At what biaxial strain in the (001) plane does the minimum optical phonon frequency of LaAlO3 (cubic perovskite) reach 139.22 cm⁻¹, within 2.00 cm⁻¹? We answer this with PBEsol calculations in Quantum ESPRESSO. Only 0, +0.8, +1.6 and +2.4 % can be used as settings for the runs.

At 0 % the result is 149.84 cm⁻¹. Starting from an extreme setting gave a value above the target. That leaves only the settings on one side, and +1.6 % comes next, at 126.65 cm⁻¹. A straight line through the last two runs reaches the target at about +0.73 %. The nearest available setting is +0.8 %, which gives 138.85 cm⁻¹. That is within the tolerance of the target, so the search stops here.